**Picking one of the crystals that contain zinc by its Debye temperature**

Among 11 crystals that contain zinc, we want one whose Debye temperature is 224.93 K, within 20.00 K. The Debye temperature comes from PBE+D3(BJ) calculations in SIESTA, one crystal at a time.

We already know the volume per atom of every candidate from earlier calculations:

| candidate | structure | volume per atom (Å³) |
|---|---|---|
| ZnCdTe2 | P3m1 | 31.9 |
| MgZn6O7 | Imm2 | 12.1 |
| ZnGeN2 | R-3m | 9.7 |
| Zn3Hg3Te2Se3S | P31m | 27.5 |
| MgZn3Te2S2 | P3m1 | 25.1 |
| CaZn3O4 | P-43m | 13.2 |
| ZnCdHgS3 | P3m1 | 23.8 |
| ZnSiN2 | R-3m | 8.6 |
| ZnCdSe2 | P3m1 | 26.0 |
| ZnHgTeSe | P3m1 | 29.3 |
| CdZnS2 | P3m1 | 22.5 |

Which candidate comes next? For crystals that contain zinc, earlier results help. A larger volume per atom there mostly means a lower Debye temperature. Candidate 1 is Zn3Hg3Te2Se3S. We get a Debye temperature of 173.10 K. This falls short. We try MgZn3Te2S2, with a smaller volume per atom of 25.1 Å³. It gives 238.56 K. This value is close enough to 224.93 K. We have found our crystal.